The search here runs through 8 crystals that contain antimony, looking for a density of 4.85 g/cm³ within 0.10 g/cm³. Each candidate is calculated in turn with WC, using GPAW. The table below lists the mean atomic mass of each candidate, known beforehand.

| candidate | structure | mean atomic mass (u) |
|---|---|---|
| Al3SbP2 | I-4m2 | 44 |
| AlGa2Sb3 | I-4m2 | 89 |
| Al3Sb2P | I-4m2 | 59 |
| GaIn2Sb2P | Imm2 | 96 |
| FeNiSb | P-62m | 79 |
| Ga2In2SbP3 | Cmm2 | 73 |
| ZnCdSn2Sb4 | I-4 | 113 |
| K2Hg2BiSb | P-6m2 | 135 |

Among crystals that contain antimony, a higher mean atomic mass has mostly gone together with a higher density in earlier results, and that pattern guides the search.

The search starts with Al3SbP2, which gives 3.17 g/cm³. Since the value is below the target, Ga2In2SbP3 follows, its mean atomic mass of 73 u being higher. It returns 4.89 g/cm³. That matches the target of 4.85 g/cm³, so this crystal is the one sought.